Our goal is a density of states near the Fermi level of 0.45 states/eV per atom, within 0.01 states/eV per atom, and the candidates are 9 crystals of space group P2/m that contain gold. Each is calculated separately with PBE using Quantum ESPRESSO.

Below, the candidates are listed together with their mean atomic mass, which is already known.

```
candidate  mean atomic mass (u)
Au2PdPt                     174
LaAlGaAu3                   138
LaAlInAu3                   145
CuAuSnBi                    147
AgAuB4C4                     40
LiAu                        102
LaAlAu3Si                   131
LaAlAu3Ge                   138
Al2CuAu                      79
```

Earlier results for crystals of space group P2/m that contain gold show that those with a higher mean atomic mass mostly have a higher density of states near the Fermi level as well. This trend guides the choice of which candidate to try next.

Our first calculation is for Au2PdPt, and it returns a density of states near the Fermi level of 0.64 states/eV per atom. Because the last value is too high, the next candidate should have a lower mean atomic mass. LiAu, at 102 u, is chosen and yields 0.28 states/eV per atom. Since the value lies below the target, we turn to a crystal with a higher mean atomic mass, namely LaAlInAu3 with 145 u, and obtain 0.46 states/eV per atom. This crystal is therefore the one the search was looking for.